Selecting from crystals of 5 elements by band gap

To find a crystal among 12 crystals of 5 elements with a band gap of 0.847 eV, within 0.200 eV, the candidates were calculated one by one with HSE06, using VASP. The structures used here had previously been relaxed with PBEsol.

The table below gives the mean atomic mass of every candidate, which was known beforehand.

\begin{tabular}{lrr}
\hline
candidate & structure & mean atomic mass (u) \\
\hline
BaSrTiPbO6 & F-43m & 57.6 \\
NaLiTaNbS6 & R3 & 49.6 \\
ZnCdCu4Pb2Te8 & Amm2 & 116.7 \\
AlGaAg2Te2Se2 & C2 & 90.7 \\
Li4TaNb2BiO12 & C2 & 39.8 \\
ZnBe3Cd2Te3Se3 & P31m & 78.1 \\
Cs2InAgBr3Cl3 & Cmmm & 83.5 \\
Na6Se2ClO8F & Fm-3m & 26.6 \\
CaLi4Ta4PbO14 & Cmmm & 51.0 \\
Sc2Al4GaBN8 & I-4m2 & 24.4 \\
K2Li8NbSbO10 & P1 & 23.1 \\
SrZrTiPbO6 & Pmm2 & 53.0 \\
\hline
\end{tabular}

For crystals of 5 elements, a higher mean atomic mass had mostly coincided with a smaller band gap in earlier results, so candidates were selected with this in mind. The first candidate was SrZrTiPbO6, whose band gap came out as 3.666 eV. This was too high, so a crystal with a higher mean atomic mass was tried next: AlGaAg2Te2Se2, with a mean atomic mass of 90.7 u. It gave 1.624 eV. The value exceeded the target, and ZnCdCu4Pb2Te8, whose mean atomic mass of 116.7 u was higher, was calculated next. It gave 0.000 eV. No candidate was found to meet the requirement. From the computed values and the search rule, the mean atomic mass of the wanted crystal was expected to lie between 90.7 u and 116.7 u. None of the candidates not yet calculated fell there. The best result remained 1.624 eV, obtained for AlGaAg2Te2Se2, after three runs in total.